Using LDA in GPAW 26.7.0, calculate the ionisation energy of 13 films that contain aluminium one by one until one comes to 5.374 eV within 0.040 eV. These calculations use geometries relaxed earlier with PBE. Earlier calculations already give the band gap of every candidate. Listed below.

```
candidate        crystal structure                    film  band gap (eV)
AlGaBiAs(11-20)                R3m                   8.6 Å           0.56
AlSb(110)              zinc blende                  19.8 Å           0.67
AlGaAsN(11-20)                P3m1                   7.1 Å           0.85
AlGa2As3(010)                 Imm2                  12.2 Å           0.91
Al2B5N7(110)                     –  9 Å, Al at the surface           0.24
AlGa4P5(010)                  Imm2                   9.7 Å           0.96
Al3Ga2As5(100)                Imm2                   6.1 Å           0.32
AlCuSe2(110)                 I-42d                  10.0 Å           1.22
Al3As2P(110)                     –  12 Å, P at the surface           0.99
Al2PN(11-20)                   R3m                   7.0 Å           1.27
AlP(110)               zinc blende                   9.7 Å           0.97
Al2O3(11-20)                   R-3                   7.3 Å           3.42
AlGa3AsP3(010)                  Cm                   7.9 Å           1.19
```

Guide for the search: among films that contain aluminium, the band gap and the ionisation energy have mostly risen together in earlier results, a larger band gap going with a higher ionisation energy.

1. The first crystal calculated is Al2O3(11-20), giving 7.647 eV.
2. The value is too high, so the next pick has a smaller band gap. Al2PN(11-20), with 1.27 eV, gives 5.374 eV.

This is the crystal sought (target 5.374 eV). Search stopped after two runs.